This search covers 12 crystals of space group Cm that contain arsenic and targets a minimum direct gap of 1.72 eV within 0.05 eV. The minimum direct gap is calculated for each candidate in turn, with HSE06@PBE in GPAW 26.7.0. Before the calculations, the structures were relaxed using r2SCAN. The table below gives the known mean atomic mass of every candidate.

```
candidate,mean atomic mass (u)
AlGa2As3,65
GaAlAs2,62
AlGa5As6,69
Ga3AsP2,58
Al3SbAs2,59
Al5GaAs6,55
AlIn4As4P,82
Al3InSb3As,79
Al3AsP2,36
AlBAs2,47
B3AsP2,28
AlGaIn2As4,78
```

We are guided by a trend from earlier results for crystals of space group Cm that contain arsenic: a higher mean atomic mass mostly comes with a smaller minimum direct gap.

The first result, for AlGaIn2As4, is 0.90 eV. The result is below the target. Next is Ga3AsP2, with a lower mean atomic mass of 58 u, giving 1.82 eV. A linear estimate from the last two points suggests a mean atomic mass near 60 u. Of those left, Al3SbAs2, at 59 u, comes closest and yields 1.70 eV. This crystal is the one we were looking for, and the search ends here after three runs.